At which pressure does the minimum direct gap of AlBN2 (P3m1) come to 5.280 eV, to within 0.010 eV? Calculations with PBE in FLEUR are used to answer this. The calculations start from structures that had already been relaxed at the PBEsol level. Calculations are available only at the following settings: 0, 2, 4 and 8 GPa.

A first calculation at 0 GPa returns 5.025 eV. At the extreme setting used first, the value was too low. This leaves only the settings on one side to be tried. The run at 4 GPa gives 5.156 eV. A linear estimate based on the last two results places the target near 7.8 GPa. The closest setting that can be used is 8 GPa, and it yields 5.278 eV. This lies within the tolerance around the target of 5.280 eV, and the search ends after three runs.